### Screening crystals of three elements for a target Young's modulus

Search among 13 crystals of three elements for a Young's modulus of 117 GPa, tolerance 5 GPa. Method: PBEsol in the unnamed code, one candidate per run.

The candidates and their volume per atom, as found in earlier calculations, are as follows.

| candidate | structure | volume per atom (Å³) |
|---|---|---|
| PaBaO3 | cubic perovskite | 17.511 |
| Sr3Ca4La | Im-3m | 42.974 |
| Al3As2P | Cmc2_1 | 21.999 |
| YAgSn | P-62m | 22.715 |
| Zn6Ni5Au | Pmmm | 12.116 |
| In7Au4Sb | P-43m | 23.680 |
| TiTaAl2 | Pmmm | 16.031 |
| Ce3TiO8 | C2/m | 12.122 |
| ZrHfSn | P-62m | 21.965 |
| TiTa2Al9 | Fmmm | 15.579 |
| AlPO4 | I-4 | 15.652 |
| GaIn5P6 | P31m | 24.412 |
| BaCd2P2 | P-3m1 | 24.678 |

In earlier results for crystals of three elements, volume per atom and Young's modulus mostly move in opposite directions. A larger volume per atom points to a lower Young's modulus. The next candidate is picked on that basis. First candidate: TiTa2Al9. Its Young's modulus is 247 GPa. Above target. Next candidate: BaCd2P2, whose volume per atom is larger at 24.678 Å³. Result: 87 GPa. The last two results, on a straight line, point to a volume per atom of about 22.972 Å³. YAgSn (22.715 Å³) is nearest and gives 116 GPa. This is the crystal in question, and the search is done.